Out of 13 crystals of two elements, I wanted one whose maximum zone-centre phonon frequency without LO shift came to 128.8 cm⁻¹ within 30.0 cm⁻¹. I ran r2SCAN calculations in the unnamed code, one candidate after another. I started from the volume per atom values that earlier calculations had produced for the candidates:

| candidate | volume per atom (Å³) |
|---|---|
| CuMo (P4/mmm) | 13.567 |
| NiRu (P4/mmm) | 12.045 |
| Na2Zn (I4/mcm) | 26.134 |
| TiO2 (rutile) | 10.401 |
| VMo3 (Immm) | 14.998 |
| TiMo2 (I4/mmm) | 15.696 |
| CdSe (NiAs type) | 23.282 |
| RuSe2 (Pa-3) | 17.737 |
| Cu3P (ReO3 type) | 20.447 |
| NiIr3 (P4/mmm) | 13.312 |
| LuGa3 (Cu3Au type) | 18.064 |
| Ta2O5 (Cmmm) | 13.785 |
| ThTe (rock salt) | 31.562 |

In earlier results for crystals of two elements, the maximum zone-centre phonon frequency without LO shift was mostly lower when the volume per atom was larger, which I used to pick the next candidate.

The first candidate was TiO2, and its maximum zone-centre phonon frequency without LO shift came out as 811.8 cm⁻¹. That was too high, so I took a crystal with a larger volume per atom next: Na2Zn, with a volume per atom of 26.134 Å³. It gave 228.6 cm⁻¹. Too high, so I moved to a larger volume per atom and tried ThTe, whose volume per atom is 31.562 Å³. The result was 148.8 cm⁻¹. With this crystal inside the tolerance, the search was complete after three runs.